Target: a density of 4.04 g/cm³ ± 0.01 g/cm³ for GaP (zinc blende). Runs with PBEsol in VASP 6.6.1 vary the biaxial strain in the (001) plane until the target is met. Runs are possible only at -1.5, 0, +1.5 and +3 %.

The first run, at 0 %, gives 4.17 g/cm³.

Because stretching a crystal usually lowers its density, a value that is too high calls for a step toward +1.5 %. That run yields 4.10 g/cm³.

A straight line through the last two results puts the target at roughly +2.8 %. At +3 %, the nearest setting available, the value is 4.04 g/cm³.

With this result inside the tolerance, the search ends. It takes three runs in all.